Goal: among 11 crystals with the cubic perovskite structure, one with a longitudinal speed of sound of 5.23 km/s, within 0.08 km/s. The longitudinal speed of sound is calculated per candidate with PBE in CP2K.

The mean atomic mass needs no new calculation. Its values for all candidates are:

| candidate | mean atomic mass (u) |
|---|---|
| BaSnO3 | 61 |
| SrHfO3 | 63 |
| SrSnO3 | 51 |
| SrHfS3 | 72 |
| SrPbO3 | 69 |
| CaSnO3 | 41 |
| PbTiO3 | 61 |
| ZrSnO3 | 52 |
| HfPbO3 | 87 |
| TiGeO3 | 34 |
| CsCuCl3 | 61 |

Within crystals with the cubic perovskite structure, earlier results show that the longitudinal speed of sound is mostly lower when the mean atomic mass is higher. Candidates are chosen with this in mind.

1. For CaSnO3, the first candidate, the calculation gives 6.94 km/s.
2. This is too high, so the next candidate has a higher mean atomic mass: SrHfO3, with 63 u. It gives 6.33 km/s.
3. Since the value is above the target, the next choice is SrHfS3, whose mean atomic mass is higher at 72 u. The result is 5.22 km/s.

This crystal meets the target of 5.23 km/s, and the search stops here.